The task was to identify, among 11 crystals that contain indium, a crystal with a band gap of 0.653 eV ± 0.060 eV. I calculated candidates one by one using revPBE in GPAW. The crystal structures were relaxed beforehand with LDA. The table below lists the mean atomic mass of each candidate, which was already known.

```
candidate          mean atomic mass (u)
Sc2AlInN4 (Pmm2)                   36.0
In3AsP2 (Imm2)                     80.2
ScInN2 (Pmmn)                      46.9
Y6InPbC2 (P4/mmm)                  87.9
YInCu4 (F-43m)                     76.3
GaInN2 (Cm)                        53.1
Y3Al2In3N8 (Cm)                    48.6
GaInN2 (Pmn2_1)                    53.1
In2TeS (Ama2)                      97.3
GaIn3N4 (P6_3mc)                   58.8
In2PTe (Ama2)                      97.1
```

I guide the choice by a trend seen in earlier results for crystals that contain indium: those with a higher mean atomic mass mostly have a smaller band gap.

Starting candidate: In2TeS, result 0.000 eV.

To bring the value up, I picked YInCu4, with a lower mean atomic mass (76.3 u), and got 0.000 eV.

The result is below the target. Next came GaInN2 (Cm), with a lower mean atomic mass of 53.1 u, which gave 0.702 eV.

This is the crystal the search was meant to find, and no further candidates need checking.